From 9 crystals that contain sodium, a crystal with an effective electron mass of 0.205 mₑ, within 0.010 mₑ, was sought. Each candidate was calculated individually with PBE in VASP 6.6.1.

Earlier calculations had given the band gap of every candidate. These values are collected in the following table.

```
candidate      structure  band gap (eV)
Na2BiH2I              Pm          0.373
NaCuBrCl             R3m          1.089
KNa2S3              Amm2          1.123
NaLiSe2             P3m1          0.330
Na3CaYSe4          P-43m          2.480
NaAg4Br5            C2/m          1.085
NaLaSn2O6         P4/mmm          1.327
Na2Li2Se3S          P3m1          0.481
Na2AlInSi4O12         C2          4.209
```

Earlier results for crystals that contain sodium showed that those with a larger band gap mostly had a larger effective electron mass. This guided the choice of candidates.

The first candidate was Na3CaYSe4, for which the effective electron mass came out as 0.381 mₑ.

The next candidate, Na2Li2Se3S, was chosen for its smaller band gap of 0.481 eV, because the previous value was too high. It gave 0.278 mₑ.

Since the value exceeded the target, the next candidate had a smaller band gap. This was NaLiSe2 (0.330 eV), which gave 0.213 mₑ.

With this result, the crystal that was looked for had been found.